We want to find the biaxial strain in the (010) plane at which MgSiN2 (Pna2_1) has an effective hole mass of 1.403 mₑ, give or take 0.004 mₑ. To find it, we run PBEsol in GPAW 26.7.0. We can only run the calculation at a fixed set of settings, namely 0, +1, +2 and +3 %.

The first run, at +1 %, gives 1.420 mₑ. We're above the target, and from one run we can't see which way to go. The next run, at +2 %, gives 1.452 mₑ.

A linear estimate from the last two points puts the target near +0.5 %. So we go to 0 %, the closest available setting, and get 1.401 mₑ. That meets the target of 1.403 mₑ within the tolerance. The search took three runs in total.